We ask which of 14 crystals of space group Cmcm has a product of resistivity and mean free path of 13.76 ×10⁻¹⁶ Ω m², within 0.60 ×10⁻¹⁶ Ω m². We compute the product of resistivity and mean free path for one candidate at a time with r2SCAN in the unnamed plane-wave code.

For each candidate, the volume per atom is known from previous calculations. These values are shown below.

| candidate | volume per atom (Å³) |
|---|---|
| HfB | 12.905 |
| ZrNi | 16.536 |
| AuSn | 22.143 |
| Cu2Pt | 12.900 |
| TiAl2 | 15.969 |
| MoB | 10.300 |
| TaGe | 16.721 |
| ZrSi2 | 16.751 |
| YSi | 21.727 |
| ZrSi | 17.618 |
| Ir2W | 14.633 |
| ScSi | 18.082 |
| ZrAl | 19.619 |
| TiB | 10.581 |

Among crystals of space group Cmcm, those with a larger volume per atom mostly have a larger product of resistivity and mean free path, according to earlier results. The search uses this trend.

1. ZrSi2 is calculated first. The result is 23.80 ×10⁻¹⁶ Ω m².
2. The result is too high. We therefore pick a crystal with a smaller volume per atom: TiB, at 10.581 Å³. It gives 9.89 ×10⁻¹⁶ Ω m².
3. We draw a straight line through the last two results. It places the target near a volume per atom of 12.298 Å³. The nearest remaining candidate, Cu2Pt at 12.900 Å³, gives 11.81 ×10⁻¹⁶ Ω m².
4. By a linear estimate, the target corresponds to a volume per atom of about 15.255 Å³. Ir2W, at 14.633 Å³, is the nearest remaining choice. It yields 12.42 ×10⁻¹⁶ Ω m².
5. Since the value is below the target, we try TiAl2, with a larger volume per atom of 15.969 Å³. This gives 13.47 ×10⁻¹⁶ Ω m².

This crystal is therefore the one sought, and the search ends.